The volume per atom of RuTe2 (Pnnm) is calculated at several values of strain along [100] under uniaxial stress with TPSS in VASP, until it reaches 23.284 Å³ to within 0.020 Å³. Runs can be carried out at 0, +1.2, +2.4 and +3.6 %, and nowhere in between.

Starting at 0 %, the result is 23.160 Å³. At this stage the result is too low. It is known that stretching a crystal usually gives it more volume, so the search moved to +1.2 %, which gave 23.283 Å³. The result is within the tolerance, and no further runs are needed.